**Finding a crystal with a given maximum zone-centre phonon frequency without LO shift among crystals of space group Cm that contain sulfur**

The target is a maximum zone-centre phonon frequency without LO shift of 235 cm⁻¹, with a tolerance of 9 cm⁻¹. There are 14 crystals of space group Cm that contain sulfur to choose from. We calculate them one at a time, with PET-OMat-S in UPET 0.3.1.

Earlier calculations give the volume per atom of each candidate. The table below lists these values.

| candidate | volume per atom (Å³) |
|---|---|
| MgHg5S6 | 26.309 |
| LaLuTa2S8 | 23.888 |
| Cd5HgTe5S | 34.574 |
| Mg6Te5S | 32.322 |
| SiGe2SnS5 | 22.549 |
| Ga4TeSe2S | 25.464 |
| CdCu2PbTeS3 | 24.671 |
| GaMo4Se4S4 | 19.276 |
| Al4TeSe2S | 25.144 |
| Cd6Te5S | 34.500 |
| Mg5HgTe5S | 32.653 |
| In4TeSe2S | 29.907 |
| Cd6TeSe2S3 | 28.955 |
| Mg3Zn2Se2S3 | 23.324 |

Here is a useful pattern from earlier results. Among crystals of space group Cm that contain sulfur, the maximum zone-centre phonon frequency without LO shift is mostly lower when the volume per atom is larger. This guides the search. First we calculate GaMo4Se4S4. The result is 436 cm⁻¹. The result is above what we want. We turn to Mg6Te5S, which has a larger volume per atom of 32.322 Å³. Its calculation gives 314 cm⁻¹. The target is lower than this. We move to a crystal with a larger volume per atom. That is Cd5HgTe5S, at 34.574 Å³. The result is 227 cm⁻¹. This crystal is the one we wanted. The search ends after three runs.